We looked for a crystal with an ionisation energy of 6.23 eV, within 0.10 eV, among 13 films with (110) faces. Each candidate was calculated in turn with HSEsol in VASP. Relaxation of the crystal structures had been carried out earlier, with PBEsol.

The table below lists the band gap of the candidates, taken from earlier calculations.

| candidate | crystal structure | film | band gap (eV) |
|---|---|---|---|
| NaI(110) | rock salt | 11.3 Å | 4.1 |
| InAs(110) | zinc blende | 12.9 Å | 1.2 |
| Li3ICl2(110) | I4/mmm | 13.7 Å | 5.6 |
| Pb2SeS(110) | P4/mmm | 6.0 Å | 1.8 |
| AlN(110) | rock salt | 8.6 Å | 2.2 |
| LaTaO4(110) | C2/m | 7.7 Å | 5.7 |
| InCuSe2(110) | I-42d | 4.1 Å | 2.1 |
| Ga2BiAs(110) | – | 9 Å, As at the surface | 0.4 |
| ScInN2(110) | P4/mmm | 9.1 Å | 0.9 |
| CdGeAs2(110) | – | 8 Å, As at the surface | 1.1 |
| SiO2(110) | I-42d | 7.1 Å | 5.3 |
| Zn5Te2S3(110) | – | 10 Å, Te at the surface | 2.0 |
| AlSb(110) | zinc blende | 4.4 Å | 2.0 |

Earlier results for films with (110) faces had shown that those with a larger band gap mostly had a higher ionisation energy, and this guided the choice. The first candidate was CdGeAs2(110), whose ionisation energy came out at 5.42 eV. The result fell short of the target, and a candidate with a larger band gap was chosen, AlN(110) at 2.2 eV. This gave 5.40 eV. Contrary to the rule of thumb, AlN(110) gave a value further from the target. The band gap was thus not the only factor, and the search continued. Since the result was too low, the search moved to SiO2(110), a crystal with a larger band gap of 5.3 eV. Its value was 9.39 eV. Too high a value led to NaI(110), whose band gap of 4.1 eV was smaller. The calculation gave 6.29 eV. With this, the crystal in question had been found, and the search concluded.